Target: a band gap of 0.424 eV, within 0.100 eV, among 11 crystals of space group P-42m. Candidates are calculated sequentially with PBEsol in FLEUR. The crystal structures were relaxed beforehand with PBE.

The candidates, with their known values of mean atomic mass, are as follows.

```
candidate  mean atomic mass (u)
ZrHf2TiO8                  52.0
Zr2HfTiO8                  44.7
Al5Au4Sn3                 106.6
MgZn2SnO4                  42.2
Al5Ga3Au4                  94.3
Al2GaInN4                  36.8
Y2GaInN4                   52.3
Si6SnPb                    61.8
In4SbAsP2                  89.7
ZnCdHg2S4                  88.4
Ga4SbAs2P                  72.7
```

For crystals of space group P-42m, earlier calculations indicate that a smaller band gap mostly accompanies a higher mean atomic mass. The candidates are ranked accordingly.

1. First, Zr2HfTiO8 is calculated, giving 3.346 eV.
2. Since the value is too high, Al5Ga3Au4 is tried next because of its higher mean atomic mass of 94.3 u. Its result is 0.000 eV.
3. From the last two results, a linear estimate places the target at about 88.0 u in mean atomic mass. Among those left, ZnCdHg2S4 is nearest, with 88.4 u, and returns 0.239 eV.
4. Since the value is too low, Si6SnPb is tried next because of its lower mean atomic mass of 61.8 u. Its result is 0.000 eV.
5. Unexpectedly, Si6SnPb moves the result away from the target, indicating that more than the mean atomic mass is at work. Further candidates are therefore calculated. Since the value is too low, Y2GaInN4 is tried next because of its lower mean atomic mass of 52.3 u. Its result is 0.381 eV.

With this result inside the tolerance, the crystal sought has been found.